## Which pressure gives YRh2Si2 (I4/mmm) the wanted mean nearest-neighbour distance

This search looks for the pressure that gives YRh2Si2 (I4/mmm) a mean nearest-neighbour distance of 2.5014 Å, within 0.0010 Å. Each run is a calculation with PBEsol in VASP. Runs were possible at a fixed set of values, namely 0, 2, 4 and 6 GPa.

At 0 GPa, the first calculation yields 2.5170 Å.

A known effect guides the next step: pressure usually brings the atoms closer together. The value so far is too high. So the search moves to 2 GPa. That run gives 2.5088 Å.

The last two runs define a straight line. It hits the target at roughly 3.8 GPa. At 4 GPa, the nearest setting, the value is 2.5010 Å.

This result is close enough to the target of 2.5014 Å. The search is over after three runs.